### Finding the strain along [110] under uniaxial stress at which AlInCu2Te4 (I-4) reaches a target uniaxial stress

The aim here is to find the strain along [110] under uniaxial stress at which the uniaxial stress of AlInCu2Te4 (I-4) equals -0.64 GPa to within 0.10 GPa. The calculations use PET-OMAD-S as implemented in UPET. Calculations are available only at -2.4, -1.2, +1.2 and +2.4 %.

Beginning at -2.4 %, the calculation returns -1.41 GPa. So far the value is too low. It is known that more stretching needs more tensile stress. The next run accordingly used -1.2 % and obtained -0.70 GPa. This lies within the tolerance, and the search ends after two runs.